This memo reports a search for the strain along [001] under uniaxial stress at which Al2NiRh (P4/mmm) has a Fermi velocity of 4.294 ×10⁵ m/s, to within 0.020 ×10⁵ m/s. All runs use PBE in Quantum ESPRESSO 7.5. Runs are available only at -1.2, 0, +1.2 and +2.4 %.

Run 1 was made at 0 % and gave 4.450 ×10⁵ m/s. A second point is needed to find the direction, as the value is too high. At +2.4 % it is 4.717 ×10⁵ m/s. Drawing a straight line through the last two results puts the target near −1.4 %. At −1.2 %, the nearest setting available, the result is 4.291 ×10⁵ m/s. That is within tolerance of the target, so the search stops here.

Each run discussed so far appears in the following table, listed in the order it was made.

| strain (%) | mean Fermi velocity (×10⁵ m/s) |
|---|---|
| 0 | 4.450 |
| 2.4 | 4.717 |
| −1.2 | 4.291 |